A crystal with the wanted refractive index among crystals that contain germanium

I search 14 crystals that contain germanium for a refractive index of 1.586, within 0.040. Each candidate gets its own PBE calculation in VASP 6.6.1. Here is the band gap for each candidate, as known from earlier calculations.

| candidate | structure | band gap (eV) |
|---|---|---|
| GeO2 | Fd-3m | 2.576 |
| Ti3GeO8 | Immm | 1.380 |
| ZrGeO4 | I-4m2 | 2.822 |
| Zr3GeO8 | Cmmm | 2.257 |
| NaLiSi2Ge2N6 | Cm | 3.318 |
| MgZn2GeO4 | P3m1 | 0.956 |
| Si5GeSnC5 | R3 | 1.603 |
| Li4GeS2O2 | Cmcm | 1.916 |
| Li4GeO4 | Cmcm | 4.144 |
| GeSiO3 | Amm2 | 2.781 |
| SiGe5N8 | F-43m | 1.912 |
| ZrGeO4 | Cmmm | 1.298 |
| GeC2N4 | Pn-3m | 4.442 |
| Si3Ge3N8 | R3 | 2.839 |

The choice follows a trend from earlier results for crystals that contain germanium: a larger band gap mostly comes with a lower refractive index.

The first candidate is ZrGeO4 (Cmmm), with a refractive index of 2.229. That is too high, so I take a crystal with a larger band gap next: ZrGeO4 (I-4m2), whose band gap is 2.822 eV. It gives 2.110. Too high, so I move to a larger band gap. Li4GeO4 has 4.144 eV and comes out at 1.721. The value is too high. Next is GeC2N4, with a larger band gap of 4.442 eV, and it gives 1.563. This meets the target 1.586 within the tolerance, and the search ends with this crystal.